Biaxial strain in the (110) plane required for a target strain normal to the plane in Ti2C (Fd-3m)

The aim is to find the biaxial strain in the (110) plane at which Ti2C (Fd-3m) has a strain normal to the plane of −0.688 %, to within 0.090 %. Calculations were performed with PET-MAD-S 1.6 using UPET. Results exist for the settings -1.6, -0.8, +0.8 and +1.6 % only. Intermediate settings were not computed.

A first calculation at −0.8 % gives 0.504 %.

As a crystal that is stretched in a plane usually gets thinner across it, and the value obtained so far was too high, the search continued with +1.6 %. The result was −0.950 %.

On a straight line through the last two results, the target lies at approximately +1.17 %. At +0.8 %, the closest available setting, the value is −0.485 %.

Between the adjacent settings +0.8 % and +1.6 % the result passes −0.688 %, but neither setting gives a value within the tolerance. The best available is +0.8 %, which gives −0.485 %. Interpolating linearly between the two suggests that the target would be reached near +1.15 %.